The strain along [1-100] under uniaxial stress required for a given minimum direct gap of MgCd4Te5 (R3m)

Calculations with HSE06 in the unnamed plane-wave code are used to find the strain along [1-100] under uniaxial stress at which the minimum direct gap of MgCd4Te5 (R3m) comes to 1.661 eV, allowing a deviation of 0.004 eV. It should be understood that results can be obtained solely at 0, +0.75, +1.5 and +2.25 %.

A first calculation at 0 % yields 1.718 eV. The search began at a setting at the edge of the range, where the value proved too high. This leaves settings on a single side, of which +1.5 % comes next. Its result is 1.662 eV. This value lies within the tolerance, so no further runs are needed.